At which share of Br replaced by Cl does the band gap of CdGeBr6 (single layer) come to 3.15 eV, within 0.10 eV? To answer this, HSEsol calculations are run in VASP at several settings. Before these calculations, the structures had been relaxed with a different method, PBEsol. Only the settings 0, 33.3, 66.7, 83.3 and 100 % can be computed.

At 33.3 %, the first calculation gives 2.98 eV. The result lies below the target. With only one run, the direction is not yet known, so the next run is placed at 0 %. It gives 2.64 eV. The last step went the wrong way, so the next run is at 66.7 %, on the other side. It gives 3.46 eV. The target of 3.15 eV lies between the results for 33.3 % and 66.7 %, which are neighbouring settings, but neither result is within the tolerance. The closest is 33.3 %, with 2.98 eV. A straight line between the two results reaches the target at about 45 %.